Sought: the biaxial strain in the (001) plane that brings the mean nearest-neighbour distance of WMoO6 (P4/nmm) to 1.87 Å, within 0.01 Å. Each run uses PET-OMat-S in UPET. The choice is limited to -3, -1.5, 0, +1.5 and +3 %, since calculations are possible at these settings and at no others.

A first run at 0 % yields 1.84 Å. It is known that stretching a crystal usually moves its atoms apart. Because the current value is too low, the next run used +3 % and obtained 1.89 Å. A linear estimate puts the target at roughly +1.8 %, so the next run is at +1.5 %, the closest setting. It gives 1.86 Å. This is within the tolerance. The search is complete after three runs.